## The uniaxial stress of LaYAl2O6 (R32) as a function of strain along [0001] under uniaxial stress

We seek the strain along [0001] under uniaxial stress that brings the uniaxial stress of LaYAl2O6 (R32) to 6.5 GPa. The tolerance is 0.7 GPa. Calculations use PET-MAD-S 1.6 in UPET. Calculations are available only at -2, -1, +1 and +2 %.

We start at -2 %. This gives -7.5 GPa.

The current result is too low. It is known that more stretching needs more tensile stress. The search therefore moves to +1 %, which gives 3.5 GPa.

Drawing a straight line through the last two results points to about +1.8 %. At the nearest setting, +2 %, the result is 6.8 GPa.

This value is close enough to 6.5 GPa. The search is complete after three runs.